The question is at which biaxial strain in the (001) plane the volume per atom of CuAg4PdSn2 (Pm) reaches 18.11 Å³, within 0.01 Å³. Calculations with PET-OMat-S in UPET provide the answer. Only the settings -0.75, 0, +0.75 and +1.5 % can be examined, as the runs are restricted to these values.

The first calculation, at −0.75 %, gives 17.97 Å³. It is known that stretching a crystal usually gives it more volume. As the result so far was too low, the search continued with 0 %, yielding 18.03 Å³.

A straight line through the last two results reaches the target at about +1.00 %. The nearest available setting is +0.75 %, which gives 18.11 Å³. This lies within the tolerance, and the search ended there.